We look for a maximum zone-centre phonon frequency without LO shift of 808.76 cm⁻¹, within 20.00 cm⁻¹, among 12 crystals of space group P6_3/mmc. The candidates are calculated one after the other with SevenNet-0, run in SevenNet 0.13.0.

For every candidate, the volume per atom is already known from earlier calculations. Here they are.

```
candidate   volume per atom (Å³)
ScInO3                      13.2
VMo2N3                       9.8
CaHgAs                      24.6
Ba3CaNb2O9                  16.3
TaW3C2                      12.8
AlInO3                      11.3
CeNiAs                      19.4
ZrW3C2                      13.9
Zn2In2O5                    13.5
ScZn4InO7                   12.8
BaZrS3                      26.0
LiTaSe2                     18.5
```

Among crystals of space group P6_3/mmc, a larger volume per atom has mostly gone with a lower maximum zone-centre phonon frequency without LO shift in earlier results. This helps us decide which candidate to try.

First in line is BaZrS3. The calculated maximum zone-centre phonon frequency without LO shift is 359.91 cm⁻¹.

Too low. To bring the value up, we move to a smaller volume per atom. The next candidate is Ba3CaNb2O9 with 16.3 Å³, and it gives 804.81 cm⁻¹.

This crystal meets the target of 808.76 cm⁻¹. The search took two runs.